For CaH2 (Pnma), the question is which thickness of a film with (100) faces brings the band gap to 4.29 eV, within 0.01 eV. This is answered by calculations with HSE06@PBE in GPAW. The calculations start from structures that had been relaxed with PBE. Runs are limited to 5.9, 8.9, 11.8 and 14.8 Å, and no intermediate settings are available.

At 8.9 Å, the starting point, the result is 4.35 eV. As the result is too high and the direction of change is not yet known, a second calculation follows at 11.8 Å. It yields 4.28 eV. The target value is thus reached within the tolerance, and the search ends at this point.